Here is how I looked for the biaxial strain in the (001) plane that brings the mean nearest-neighbour distance of Sn4TeSe2S5 (Cm) to 2.647 Å, within 0.001 Å. All runs used r2SCAN in VASP 6.6.1. Keep in mind that the calculations can only be done at 0, +0.75, +1.5 and +2.25 %.

Starting at +1.5 %, the calculation gave 2.642 Å.

With the current value too low, and given that stretching a crystal usually moves its atoms apart, the sensible next step was +2.25 %. It produced 2.646 Å. That was close enough, so the search ended after two runs.